## Selecting among point defects in crystals that contain silicon by substitution energy

Among 13 point defects in crystals that contain silicon, we seek one with a substitution energy of 3.647 eV, allowing a deviation of 0.200 eV. Each candidate is calculated separately with SevenNet-l3i5+D3(BJ), using SevenNet.

Earlier calculations supply the distance to the site's neighbours of the candidates, and the table below gathers these values.

| candidate | crystal structure | defect | mean distance to neighbours (Å) |
|---|---|---|---|
| Y2SiGeO7 | Cm | Cl-doped, cell of 33 atoms | 2.1329 |
| TiSi3O8 | Immm | N-doped, cell of 36 atoms | 1.7919 |
| CrSiTe3 | R-3 | Al-doped, cell of 30 atoms | 2.5361 |
| SiC | P6_3mc | B-doped, cell of 32 atoms | 1.9630 |
| Si2N2O | Cmc2_1 | C-doped, cell of 30 atoms | 1.7741 |
| Si5SnC6 | Cm | Sb-doped, cell of 48 atoms | 2.0724 |
| HfSiO4 | I4_1/amd | Zr-doped, cell of 36 atoms | 2.2087 |
| SrSiO3 | P-1 | H-doped, cell of 30 atoms | 1.5274 |
| Ge2SiN4 | I-42d | Ga-doped, cell of 28 atoms | 1.9207 |
| SiSn3O8 | Cmmm | F-doped, cell of 24 atoms | 2.1751 |
| Si3N4 | P31c | S-doped, cell of 28 atoms | 2.1564 |
| ScTaSiGeO8 | I-4m2 | Nb-doped, cell of 48 atoms | 2.1467 |
| LuScSi2O7 | C2 | P-doped, cell of 33 atoms | 2.1420 |

In earlier results for point defects in crystals that contain silicon, a lower substitution energy mostly appears together with a larger distance to the site's neighbours, and the search used this relation to decide which candidates to calculate.

1. For H-doped SrSiO3, the first crystal tried, the result is 5.704 eV.
2. That result is too high, so the next candidate is a crystal with a larger distance to the site's neighbours: C-doped Si2N2O, whose distance to the site's neighbours is 1.7741 Å. It gives 3.574 eV.

That result matches the target of 3.647 eV, so this crystal is the one that was sought.